The question is at which strain along [11-20] under uniaxial stress the band gap of GaS (P6_3/mmc) reaches 1.653 eV, within 0.020 eV. We answer it with r2SCAN+D3(BJ) calculations in the unnamed code. Only 0, +1, +2 and +3 % are possible settings for a run here.

At 0 % the result is 1.946 eV.

The first run used an end of the available range and gave a value above the target. Only settings on one side remain, so +2 % is run next. It gives 1.743 eV.

The linear estimate from the last two runs is about +2.9 %. The nearest setting we can use is +3 %: 1.642 eV.

This is close enough to 1.653 eV, within the tolerance. The search ends after three runs.